## Reaching a set mean nearest-neighbour distance in Ba3TiO5 (I4/mcm) by changing the pressure

Target: a mean nearest-neighbour distance of 2.1706 Å for Ba3TiO5 (I4/mcm), with a tolerance of 0.0040 Å. We vary the pressure and calculate each case with PBE in VASP. Only 0, 4, 8 and 16 GPa are possible settings for a run here.

Starting from 8 GPa, we obtain 2.2046 Å. The value so far is too high. Since pressure usually brings the atoms closer together, the next setting to try is 16 GPa, and it gives 2.1730 Å. The result matches 2.1706 Å within the tolerance, which ends the search after two runs.